Finding the biaxial strain in the (001) plane that gives Pd2SiGe (Pmc2_1) a chosen mean nearest-neighbour distance

Using PET-OMAD-S in UPET, we look for the biaxial strain in the (001) plane that brings the mean nearest-neighbour distance of Pd2SiGe (Pmc2_1) to 2.4575 Å, within 0.0003 Å. The set of allowed settings is limited to -3, -1.5, 0, +1.5 and +3 %.

At 0 %, the first run gives a value of 2.4569 Å. We know that stretching a crystal usually moves its atoms apart. With the current value too low, this points to +1.5 % as the next setting, which gives 2.4576 Å. With this result close enough to 2.4575 Å, the search ends after two runs.